This section follows a search through 12 crystals that contain gallium for a minimum direct gap of 2.5 eV, with a tolerance of 0.1 eV, where each candidate was calculated in turn with PBEsol in CP2K. The crystal structures used here had been relaxed beforehand with r2SCAN.

The candidates are listed below together with their mean atomic mass, known in advance.

```
candidate,structure,mean atomic mass (u)
Ga3As2P,I-4m2,65
GaCuW2O8,C2/c,52
LaScGa2O6,I-42m,42
AlGa4InP6,P3m1,51
ZnGa2SnN4,Pm,47
Sc2AlGaO6,R3,28
InGaZnO4,R3m,45
Ga2O3,C2/m,37
GaAlN2,P3m1,31
AlGa3As3P,Amm2,61
AlGaO3,R3m,29
AlGa2In3P6,Pm,58
```

Earlier results for crystals that contain gallium show that those with a higher mean atomic mass mostly have a smaller minimum direct gap, and this guided the choice of candidates.

The first calculation, for Ga2O3, gives a minimum direct gap of 2.2 eV. Since the result lies below the target, the next candidate has a lower mean atomic mass. It is GaAlN2, at 31 u, and it gives 2.5 eV. The value is close enough to 2.5 eV to identify this crystal as the one sought, after two runs.